For ScAl3C3 (P6_3/mmc), the strain along [0001] under uniaxial stress that gives a transverse strain of 0.14 % within 0.01 % is determined with r2SCAN, using VASP. Calculations can be carried out at -1, -0.5, +0.5 and +1 % and at no other settings.

A first run is made at +0.5 % and gives -0.07 %.
The value obtained so far is too low. Since a crystal that is stretched in one direction usually shrinks across it, -1 % was run next, and 0.14 % was obtained.
The tolerance is met, and the search is concluded after two runs.